This memo sets out a search among 9 crystals of space group Cm for a minimum direct gap of 4.85 eV within 0.20 eV, calculating one candidate at a time with r2SCAN in GPAW. Earlier calculations give the following values of mean nearest-neighbour distance for the candidates.

| candidate | mean nearest-neighbour distance (Å) |
|---|---|
| Sc2TiGeO7 | 1.84 |
| AlGa2As3 | 2.46 |
| AlInBAs3 | 2.25 |
| ZrSnSe2S2 | 2.59 |
| Si5Ge6Pb | 2.42 |
| ScAl3N4 | 1.91 |
| Li2AsPS6 | 2.17 |
| AlGaIn2Sb2As2 | 2.56 |
| CsGeBr2Cl | 2.74 |

In crystals of space group Cm, earlier calculations show the minimum direct gap tending to be smaller when the mean nearest-neighbour distance is larger. Candidates are chosen with this in mind.

1. Starting with CsGeBr2Cl, the minimum direct gap comes out at 1.57 eV.
2. The value falls short of the target. We therefore moved to Li2AsPS6, whose mean nearest-neighbour distance is smaller at 2.17 Å, and obtained 2.08 eV.
3. Next comes Sc2TiGeO7, chosen for its smaller mean nearest-neighbour distance of 1.84 Å because the last result was too low, and it yields 4.73 eV.

This crystal fits the target, and the search stops here.